## Searching over the biaxial strain in the (10-10) plane to reach a target in-plane stress for AlGa3SbAs3 (P3m1)

The task was to find the biaxial strain in the (10-10) plane that brought the in-plane stress of AlGa3SbAs3 (P3m1) to 2.81 GPa, within 0.30 GPa. Each run was a PBEsol calculation done in VASP 6.6.1. We could only run calculations at -2.4, -1.2, +1.2 and +2.4 %, so we limited the search to these settings.

As a starting point we chose -2.4 %. The result was -3.29 GPa.

At this point the value was too low. We knew that more stretching needs more tensile stress, so we chose -1.2 % as the next setting, on the side that this pointed to. It gave -1.54 GPa.

The value moved toward the target but did not reach it. We went further to +1.2 %, which gave 1.46 GPa.

A linear estimate from the last two runs put the target near +2.3 %. We used +2.4 %, the closest setting we could take, and obtained 2.91 GPa.

That was close enough, and the search ended here.